# Tuning the mean nearest-neighbour distance of HfNb3O8 (Immm) through the biaxial strain in the (001) plane

For HfNb3O8 (Immm), the mean nearest-neighbour distance is to be brought to 1.992 Å, within 0.002 Å, by varying the biaxial strain in the (001) plane. Calculations with PBEsol in VASP supply the values. Runs can be performed at -2.4, -1.6, -0.8 and 0 % and at no other settings.

At -0.8 %, the starting point, the result is 2.019 Å. It is established that stretching a crystal usually moves its atoms apart. With the value so far too high, the search continues at -2.4 %. The result is 1.993 Å. The target was 1.992 Å. This result is within the tolerance, so no further run is needed.